### Target volume per atom of Ag3Bi2SbS6 (P-3m1) and the corresponding pressure

Calculations with SevenNet-0 in SevenNet were used to find the pressure at which Ag3Bi2SbS6 (P-3m1) attains a volume per atom of 21.303 Å³, within 0.090 Å³. Calculations can be performed only at the following settings: 0, 1.5, 3 and 6 GPa.

A first run was made at 0 GPa and gave 22.307 Å³. The result up to this point was too high. This, together with the fact that pressure lowers the volume per atom, led to 1.5 GPa being calculated next, and 21.800 Å³ was obtained. A linear estimate from the last two runs places the target near 3.0 GPa. The run was made at 3 GPa, the closest setting available, and gave 21.338 Å³. With this, the target was reached to within the tolerance after three runs in total.